# Exercise: screening crystals that contain cadmium for a target band gap

There are 12 candidates, all of them crystals that contain cadmium. We want one with a band gap of 3.216 eV, accurate to 0.100 eV. The calculations use PBE, run in Quantum ESPRESSO. Before these calculations, all structures had been relaxed with PBEsol. The table below gives the known mean atomic mass of every candidate.

| candidate | structure | mean atomic mass (u) |
|---|---|---|
| MgZnCd4Te4Se2 | P3m1 | 100.64 |
| HgCdTe2 | R3m | 142.05 |
| RbCdF3 | cubic perovskite | 50.97 |
| Li2ZnCdF6 | R3 | 30.57 |
| CdHg2S3 | Cm | 101.63 |
| Mg3CdO4 | Amm2 | 31.17 |
| Zn6Cd2TeSeS6 | Pm | 63.50 |
| Cd4TeSeS2 | P3m1 | 90.04 |
| ZnCd2Pt | P4/mmm | 121.32 |
| MgCdS2 | R3m | 50.21 |
| CdCoO2 | P-4m2 | 50.84 |
| Cd5Te4S | R3m | 110.45 |

Earlier results for crystals that contain cadmium show a trend. Those with a higher mean atomic mass mostly have a smaller band gap. We use this to guide the choice.

Step 1: calculate Li2ZnCdF6. The result is 3.975 eV. We are above the target. We therefore move to a higher mean atomic mass. The candidate RbCdF3 has 50.97 u and gives 3.149 eV. The tolerance is met. We have found the crystal after two runs.